For SnPBr (P3m1), the question is which pressure gives a mean nearest-neighbour distance of 2.6792 Å, with a tolerance of 0.0009 Å. The runs use r2SCAN+rVV10 in VASP. Calculations are available only at 0, 0.5, 1 and 2 GPa.

Starting at 2 GPa, the result is 2.6657 Å. So far the value is too low. It is known that pressure usually brings the atoms closer together, and this points to 0.5 GPa as the next setting. The calculation there gives 2.6795 Å. The result is within the tolerance, and with that the search is complete after two runs.